At what strain along [0001] under uniaxial stress is the maximum zone-centre phonon frequency without LO shift of Li3Bi (P6_3/mmc) equal to 425 cm⁻¹, within 1 cm⁻¹? We settle this with PBE calculations in Quantum ESPRESSO 7.5. In this set of calculations, runs are possible at -2.4, -1.6, -0.8 and 0 % and nowhere in between.

We start at -1.6 % and get 415 cm⁻¹. The value is too low, and one run alone does not show the direction, so we add a run at -0.8 %. Result: 405 cm⁻¹. Drawing a straight line through the last two results, we expect the target at about -2.40 %. At -2.4 %, the nearest setting we can use, the result is 425 cm⁻¹. This lands close enough to 425 cm⁻¹, and we stop.

Putting it all together, the runs appear below in the sequence they were carried out.

| strain (%) | max. phonon at Γ, no LO shift (cm⁻¹) |
|---|---|
| -1.6 | 415 |
| -0.8 | 405 |
| -2.4 | 425 |